Share of Te replaced by Se as a handle on the density of HgTe (zinc blende)

Let's find, for HgTe (zinc blende), the share of Te replaced by Se at which the density is 7.931 g/cm³, allowing 0.007 g/cm³ either way. The calculations are done with PBEsol in VASP. Before guessing, remember that the setting can only be 0, 25, 50 and 75 %, because those are the runs we are able to do.

We start at 75 % and get 7.970 g/cm³.

Look at where we started: an end of the range, and the value was already too high. Only one direction is left, so we go to 50 %, which gives 7.943 g/cm³.

Since the step was in the right direction but too small, 0 % is next, and it gives 7.874 g/cm³.

So the target lies between the results at 0 % and 50 %, and we try 25 %, in between. That gives 7.910 g/cm³.

Between 25 % and 50 % the result crosses 7.931 g/cm³, but those are neighbouring settings and neither lands within the tolerance. We stop here. The best we have is 50 %, giving 7.943 g/cm³, and a linear estimate puts the crossing at about 41 %.